Which biaxial strain in the (001) plane brings the density of AlGa2As2P (I-4m2) to 4.24 g/cm³, give or take 0.01 g/cm³? The answer comes from GFN1-xTB calculations in tblite. Results are available for 0, +1, +2 and +3 %, and nowhere in between.

Starting at +3 % gives a value of 4.13 g/cm³. It is known that stretching a crystal usually lowers its density. With the current value too low, the next setting is +2 %, and it gives 4.16 g/cm³. Drawing a straight line through the last two results puts the target near −0.7 %. The closest setting on offer, 0 %, gives 4.24 g/cm³. This is within the tolerance, so the search ends here.